Density of Sr3MgNb2O9 (P-3m1) as a function of share of Sr replaced by Pb, and where it meets the target

For Sr3MgNb2O9 (P-3m1), the aim is to find the share of Sr replaced by Pb at which the density becomes 5.1 g/cm³, within 0.1 g/cm³. This was done with MACE-MPA-0, using MACE. I should say that runs are possible at 0, 33.3, 66.7 and 100 % and at nothing in between.

The first setting tried was 100 %, and it gave 7.9 g/cm³.

Next comes 66.7 %, with a result of 7.0 g/cm³. The reason for this choice is that the first run, at an end of the available settings, gave a value that was too high, which leaves only one side open.

The result moved towards the target but didn't reach it, so I went on to 0 %, which gave 5.1 g/cm³.

With 5.1 g/cm³ at 0 %, the target is met. In all, this took three runs.